Finding the share of Hg replaced by Zn at which Cd4Hg2Se5S (Cm) reaches a given lattice parameter a

For Cd4Hg2Se5S (Cm), the lattice parameter a depends on the share of Hg replaced by Zn. The aim is a lattice parameter a of 4.327 Å, within 0.007 Å. We calculate it with r2SCAN in the unnamed plane-wave code. Calculations are available only at the following settings: 0, 25, 50, 75 and 100 %.

The search starts at 75 %, which gives 4.217 Å. This is too low. One run does not show which way to go. A second run is therefore made at 50 %. It gives 4.258 Å. A linear estimate from the last two results points to about 8 %. We take the closest setting, 0 %, and obtain 4.323 Å. This lies within the tolerance of the target, so the search ends.